The target was a maximum gap near the Fermi level of 5.7 eV, within 0.2 eV, among 10 point defects in crystals that contain silicon. Calculations used r2SCAN in VASP, one candidate at a time.

Values of distance to the site's neighbours for all candidates were available from earlier calculations and are tabulated below.

| candidate | crystal structure | defect | mean distance to neighbours (Å) |
|---|---|---|---|
| Si5SnC6 | P3m1 | 16.7% N | 1.9126 |
| Si5Ge | Cm | 16.7% Sb | 2.5814 |
| Si7SnC8 | R3m | 4.76% P | 1.8361 |
| Si7Ge | P2_1/m | Sb-doped, cell of 32 atoms | 2.5688 |
| Si3GeO8 | C2 | Sn-doped, cell of 24 atoms | 1.9242 |
| Si5GeN8 | Pm | Se-doped, cell of 28 atoms | 2.2902 |
| HfSiO4 | I4_1/amd | 16.7% Al | 1.7221 |
| Si5GeSn2 | P-42m | Ga-doped, cell of 32 atoms | 2.4332 |
| SiC | Cm | B-doped, cell of 32 atoms | 1.7370 |
| Si3Sn3N8 | C2 | Ga-doped, cell of 28 atoms | 1.9859 |

Earlier data on point defects in crystals that contain silicon linked a larger distance to the site's neighbours with a smaller maximum gap near the Fermi level in most cases. This relation, limited to point defects in crystals that contain silicon, directed the search.

The first calculation, for Sb-doped Si7Ge, returned 0.4 eV.

Below target, so the search moved to a smaller distance to the site's neighbours: HfSiO4 with 16.7% Al (1.7221 Å) gave 5.8 eV.

This crystal met the target, so the search stopped here.